Using HSE06 in VASP 6.6.1, I calculate the band gap of one candidate at a time until one of 12 crystals of space group P3m1 that contain selenium reaches 0.715 eV, within 0.040 eV. For the structures themselves I relied on a prior relaxation with rVV10.

As a guide, here is the known mean atomic mass of each candidate.

| candidate | mean atomic mass (u) |
|---|---|
| ScGe2SbSe5 | 79 |
| ScSn2SbSe5 | 89 |
| ScGeSnSbSe3S2 | 73 |
| YGaGe2Se5 | 78 |
| Sc2Ge2Se2S3 | 54 |
| Bi5SbTe3Se3 | 149 |
| ScGeSnSbSeS4 | 63 |
| GaGe2BiSe5 | 91 |
| ScGeSnSbSe5 | 84 |
| ZnPbSe2 | 108 |
| Sc2Ge2SeS4 | 49 |
| ScGeSnSbSe2S3 | 68 |

Among crystals of space group P3m1 that contain selenium, a higher mean atomic mass mostly goes with a smaller band gap, as earlier results show. This tells me which candidate to try. I start with GaGe2BiSe5, whose band gap comes out as 0.592 eV. The value falls short of the target, so I move to ScGe2SbSe5, whose mean atomic mass of 79 u is lower. The calculation gives 0.995 eV. The linear estimate from the last two results is a mean atomic mass of about 87 u. Among the remaining crystals, ScSn2SbSe5 with 89 u is nearest, and its result is 0.701 eV. This candidate is the one I wanted, found after three runs.